Which of 12 crystals of space group P6/mmm has a volume per atom of 22.573 Å³, within 0.600 Å³? The volume per atom is calculated for one candidate at a time with MACE-MPA-0 in MACE 0.3.16.

Known values of mean atomic mass for the candidates are as follows.

\begin{tabular}{lr}
\hline
candidate & mean atomic mass (u) \\
\hline
LuRu5 & 113 \\
Ge2Sn & 88 \\
BaPb5 & 196 \\
CaCd2 & 88 \\
InNi & 87 \\
YCo3B2 & 48 \\
MoB2 & 39 \\
YAg3Si2 & 78 \\
LaYRu6Sn4 & 109 \\
KAl9Co2 & 33 \\
LaPd2 & 117 \\
NdMn6Ge6 & 70 \\
\hline
\end{tabular}

In earlier results for crystals of space group P6/mmm, those with a higher mean atomic mass mostly showed a larger volume per atom. Candidates are chosen with this in mind.

LuRu5 is taken first and gives 16.637 Å³.

Too low, so the search turns to a higher mean atomic mass, choosing LaPd2 (117 u), which gives 22.740 Å³.

It is thus the crystal sought, found after two runs.